To find a crystal among 14 crystals of space group P4/mmm that contain selenium with a Debye temperature of 221 K (within 5 K), candidates were calculated one after another at the PET-MAD-S 1.6 level using UPET 0.3.1.

The following table collects the volumes per atom of the candidates, which are known from earlier calculations.

```
candidate      volume per atom (Å³)
HgSnTeSe                       27.9
ZnSnSeS                        21.7
Li4PbSe2I2                     27.8
SrLi4Se2Br2                    25.7
Ge2SeS                         21.2
NaSc2AgTe3Se                   25.7
HgPbSe2                        26.8
Sn2Pb2SeS3                     26.5
Sn3PbSeS3                      26.0
Ge2TeSe                        24.6
SnPbSe2                        28.5
Li3TlTeSe2                     26.7
NaSc2AgTe2Se2                  24.2
LiAsSe2                        19.6
```

The choice among the candidates is guided by earlier results for crystals of space group P4/mmm that contain selenium, in which a larger volume per atom mostly came with a lower Debye temperature.

1. A first calculation for SnPbSe2 gives 200 K.
2. Being too low, this led us to a candidate with a smaller volume per atom, namely Li4PbSe2I2 (27.8 Å³), for which the calculation gives 184 K.
3. For Li4PbSe2I2, the result moved away from the target rather than toward it, indicating that more than the volume per atom is at play. Since the result falls short of the target, we moved to a smaller volume per atom and calculated SrLi4Se2Br2 (25.7 Å³), obtaining 222 K.

With this result, the search has found the crystal it was looking for, after three runs.